## Finding the biaxial strain in the (11-20) plane that gives TiTa2C3 (P-3m1) a chosen volume per atom

The aim is to find the biaxial strain in the (11-20) plane that brings the volume per atom of TiTa2C3 (P-3m1) to 10.846 Å³, to within 0.020 Å³. Calculations use SevenNet-l3i5 in SevenNet. The available settings are -2.25, -1.5, -0.75 and 0 %, and runs are limited to these.

Starting at 0 %, the calculation yields 10.944 Å³. Next comes −1.5 %, chosen because stretching a crystal usually gives it more volume and the value so far is too high. This run gives 10.741 Å³. A straight line through the last two runs reaches the target at about −0.72 %. The nearest available setting is −0.75 %, which gives 10.842 Å³. This lies within the tolerance of the target, so the search ends after three runs.